This section searches 10 crystals of four elements for a maximum zone-centre phonon frequency without LO shift of 207.4 cm⁻¹, within 10.0 cm⁻¹. Each candidate is calculated in turn with PET-OMat-S in UPET. The following table gives the mean atomic mass of each candidate, known beforehand.

| candidate | structure | mean atomic mass (u) |
|---|---|---|
| Rb6SbPTe8 | Amm2 | 105 |
| Fe2Ni3PdPt2 | Pmm2 | 98 |
| ZrNbMoC2 | R3m | 61 |
| Nb4Zn3Ga6Si3 | Pmm2 | 67 |
| Ti2NbCN2 | I4mm | 38 |
| Pt2Re2SnSb | R3m | 167 |
| Zr2CrMo5N8 | P2/m | 52 |
| TaMoSi3Ge | P4mm | 72 |
| In3BSbP3 | P3m1 | 71 |
| Mg3HgSe2S2 | Pmm2 | 62 |

The choice of candidates is guided by earlier results. For crystals of four elements, those with a higher mean atomic mass mostly have a lower maximum zone-centre phonon frequency without LO shift.

TaMoSi3Ge is calculated first. It gives 361.3 cm⁻¹.

This result is too high. A crystal with a higher mean atomic mass is therefore next. This is Fe2Ni3PdPt2, with a mean atomic mass of 98 u. It gives 243.8 cm⁻¹.

The straight line through the last two results points to a mean atomic mass of about 106 u. The next candidate is Rb6SbPTe8, at 105 u. Its value is 336.3 cm⁻¹.

Contrary to the rule of thumb, Rb6SbPTe8 moved the result away from the target. Other factors besides the mean atomic mass play a part. The search goes on from here. Since the value lies above the target, Pt2Re2SnSb is chosen for its higher mean atomic mass of 167 u. Its result is 206.3 cm⁻¹.

This value is close enough to the target. No further crystal is checked.